Suppose we need SiC (wurtzite) with a volume per atom of 9.978 Å³, within 0.030 Å³. Which biaxial strain in the (0001) plane achieves this? Calculations with LDA in SIESTA 5.4.2 will tell. Calculations are available only at the following settings: -1.5, -0.75, 0, +0.75 and +1.5 %.

To start, we try 0 %, which gives 10.241 Å³.

So far the result is too high. We know that stretching a crystal usually gives it more volume. Following that, the next run uses -1.5 % and yields 9.966 Å³.

We have reached the target of 9.978 Å³ within the tolerance, so we stop.

By interpolation, the setting for exactly 9.978 Å³ is about -1.435 %.